For B (R-3m), the mean nearest-neighbour distance depends on the pressure. The search seeks a mean nearest-neighbour distance of 1.7052 Å, within 0.0009 Å. The calculations use VASP with PBE+D3. Calculations are available only at 0, 2.5, 5, 7.5 and 10 GPa.

At 0 GPa, the first result is 1.7200 Å.

The result so far was too high. Since pressure usually brings the atoms closer together, the next run used 2.5 GPa. It gave 1.7150 Å.

By a linear estimate, the target lies at about 7.4 GPa. The run is made at 7.5 GPa, the nearest possible setting. It yields 1.7056 Å.

This is close enough to the target. The search took three runs in all.